**Matching a set minimum optical phonon frequency within a group of crystals of space group Imm2**

Which of 9 crystals of space group Imm2 has a minimum optical phonon frequency of 95 cm⁻¹, within 4 cm⁻¹? We calculate the minimum optical phonon frequency for one candidate at a time. Each run uses PET-MAD-S 1.6 in UPET.

For each candidate, the bulk modulus is already known from previous calculations. The table collects them.

| candidate | bulk modulus (GPa) |
|---|---|
| Al2Ga3Sb3N2 | 75 |
| GaIn4P5 | 66 |
| ZnCd4Te5 | 39 |
| Al2CuAg | 98 |
| Mg3Te2Se | 39 |
| HfTaNbC3 | 257 |
| Al3SbAs2 | 60 |
| Zr2HfTiN4 | 236 |
| Ge2SnC3 | 163 |

Among crystals of space group Imm2, a higher bulk modulus mostly goes with a higher minimum optical phonon frequency. This is known from earlier results. It guides the choice of candidates.

First comes Zr2HfTiN4. The calculated minimum optical phonon frequency is 155 cm⁻¹. Too high. We move to a lower bulk modulus and choose Al2CuAg (98 GPa). The result is 93 cm⁻¹. This crystal meets the tolerance. The search ends after two runs.